**Adjusting pressure to obtain a given minimum direct gap for GaB5P2N4 (Amm2)**

The aim is to find, by calculation with r2SCAN+rVV10 in VASP, the pressure for which the minimum direct gap of GaB5P2N4 (Amm2) equals 0.89 eV within 0.02 eV. Before these calculations, all structures were relaxed with PBE+D3(BJ). Calculations are available at 0, 0.5, 1, 1.5 and 2 GPa and at no other settings.

We begin at 0 GPa, where the calculation yields 1.02 eV.

The first run was placed at one end of the range of settings, and its result came out too high. Only settings on one side are left to try, so the search moves to 0.5 GPa, which gives 0.90 eV.

This lies within the tolerance of the target, and the search ends after two runs.